Using UPET 0.3.1 with PET-OMat-S+D3(BJ), we vary the biaxial strain in the (0001) plane for W2TeSe3 (P3m1) until its volume per atom comes to 20.7 Å³, within 0.1 Å³. Only the settings -1, 0, +1 and +2 % can be computed, and the search is restricted to them.

The search begins at +1 %, which gives 21.3 Å³.

The value so far is too high. Since stretching a crystal usually gives it more volume, the next run moves to 0 %. It gives 21.0 Å³.

Drawing a straight line through the last two points gives about -1.0 %. The nearest setting we can use, -1 %, yields 20.7 Å³.

That meets the target of 20.7 Å³ within the tolerance. The search ends after three runs.